# Finding the biaxial strain in the (001) plane that gives TaWC2 (P4/mmm) the wanted volume per atom

Using PBEsol in GPAW, we search for the biaxial strain in the (001) plane that gives TaWC2 (P4/mmm) a volume per atom of 10.85 Å³, within 0.03 Å³. The settings available for the runs were -1.5, -0.75, 0, +0.75 and +1.5 %, and no others.

Starting with 0 %, we get 10.59 Å³. The value so far is too low. Since stretching a crystal usually gives it more volume, the next setting should lie on the side that corrects this, so we try +1.5 %, which gives 10.86 Å³. That is close enough to the target of 10.85 Å³, and the search stops after two runs.